**Locating a target value of refractive index among crystals that contain sulfur**

We sought, among 17 crystals that contain sulfur, a crystal with a refractive index of 2.83, within 0.04. The refractive index was calculated for one candidate at a time with PBE in Quantum ESPRESSO 7.5. Each candidate's band gap is already known from earlier calculations, and the values are tabulated as follows.

| candidate | structure | band gap (eV) |
|---|---|---|
| Al3GaS6 | R3 | 1.9 |
| Rb2S | antifluorite | 2.0 |
| Cs2Na2TeS | P2_1/m | 2.1 |
| Zn2CdS3 | Cmc2_1 | 1.7 |
| ZnBeCdS3 | P3m1 | 1.7 |
| Sr4Se3S | Pm-3m | 2.3 |
| KNaH2S2 | Pm | 2.9 |
| Mg2SeS | P-4m2 | 2.7 |
| B2TeS2 | I4_1md | 1.8 |
| LaAgSO | P4/nmm | 1.3 |
| TaCu3Se2S2 | Cmm2 | 1.7 |
| Na3SI | R3m | 2.5 |
| Sr4SeS3 | Pm-3m | 2.4 |
| Li2S | antifluorite | 3.4 |
| Al2CdS4 | spinel | 2.4 |
| Ca2Zn2SeS3 | P3m1 | 1.6 |
| ZnBeS2 | P-4m2 | 3.2 |

Previous results for crystals that contain sulfur show a general tendency for the refractive index to be lower when the band gap is larger, and candidates were chosen with this in mind. The calculation for B2TeS2, the first candidate, gives 2.89. Since the result is too high, a candidate with a larger band gap was selected, namely Al3GaS6 (1.9 eV), which gives 2.84. This is the crystal sought, identified after two runs.